At which strain along [0001] under uniaxial stress does the volume per atom of MnFeNi (P3m1) reach 10.021 Å³, within 0.007 Å³? PBEsol calculations in Quantum ESPRESSO answer this. Runs can be done only at -2.25, -1.5, -0.75 and 0 %.

We start at −0.75 % and obtain 10.120 Å³. The current result is too high. Because stretching a crystal usually gives it more volume, the step goes to −1.5 %. It gives 10.074 Å³.

A linear estimate based on the last two runs gives about −2.36 %. The closest setting available is −2.25 %, with 10.024 Å³. That meets the target 10.021 Å³ within the tolerance. Search complete after three runs.